Setting the pressure so that Ta3Nb3C2N4 (Cm) has the required density

Problem: at which pressure does the density of Ta3Nb3C2N4 (Cm) reach 11.730 g/cm³, to within 0.020 g/cm³? This is answered by calculations with PET-MAD-S 1.6 in UPET. We may carry out runs at 0, 2.5, 5 and 7.5 GPa and at no intermediate or additional settings.

The first run, at 2.5 GPa, gives 11.619 g/cm³. The current result is too low. Given that pressure raises the density, 5 GPa is the sensible next choice, and it yields 11.731 g/cm³.

That lies within the tolerance, and the search is complete after two runs. By interpolation, the setting for exactly 11.730 g/cm³ is about 4.98 GPa.